The share of Na replaced by K is adjusted until the longitudinal speed of sound of NaH (rock salt) lies within 0.05 km/s of 4.62 km/s. Each run uses PBEsol as implemented in GPAW. Each calculation must use one of the settings 0, 25, 50, 75 and 100 %. Settings outside this list are not available.

The first run, at 25 %, gives 5.45 km/s.

The value exceeds the target. A second setting, 0 %, is tried to see how the result responds. It gives 5.99 km/s.

A straight line through the last two runs reaches the target at about 63 %. The nearest available setting is 75 %, which gives 4.73 km/s.

The result moved toward the target without reaching it. A run further along, at 100 %, gives 4.46 km/s.

The target of 4.62 km/s lies between the results for 75 % and 100 %. These two settings are neighbours among those available. Neither result lies within the tolerance. The closer of the two is 75 %, with 4.73 km/s. A straight line between the two results reaches the target at about 85 %.